**Ti2CN (R-3m): setting the mean nearest-neighbour distance with the biaxial strain in the (0001) plane**

We want to find the biaxial strain in the (0001) plane at which Ti2CN (R-3m) has a mean nearest-neighbour distance of 2.079 Å, give or take 0.001 Å. To find it, we run GFN1-xTB calculations in tblite 0.8.0. The available settings are limited to -3, -2, -1 and 0 %.

Our first try is at 0 %, which gives 2.086 Å. Our current value is too high, and stretching a crystal usually moves its atoms apart. The search therefore moves to -2 %, which gives 2.072 Å. A straight line through the last two runs reaches the target at about -1.0 %. The nearest setting available is -1 %, which gives 2.079 Å. That is within the tolerance, so the search ends here.